**Determining the strain along [0001] under uniaxial stress that yields a target static permittivity in Si2GeN4 (R3m)**

The question considered here is which strain along [0001] under uniaxial stress brings the static permittivity of Si2GeN4 (R3m) to 14.1, to within 0.1. It is answered by calculations in the unnamed code with PBE. Runs were possible at -3, -1.5, 0, +1.5 and +3 % only, and the discussion below is confined to these settings.

The search begins at 0 %, where the result is 13.8. This value is below the target, and a single run does not reveal in which direction the setting should change. A second calculation is therefore made at +3 %, giving 14.5. Drawing a straight line through the two most recent results, the target would be met at approximately +1.3 %. The calculation is therefore made at +1.5 %, the nearest available setting, and gives 14.1. The target is reached at +1.5 %, with a value of 14.1, after three runs.

All calculations discussed in this section are summarised below in chronological order.

| strain (%) | static relative permittivity |
|---|---|
| 0 | 13.8 |
| 3 | 14.5 |
| 1.5 | 14.1 |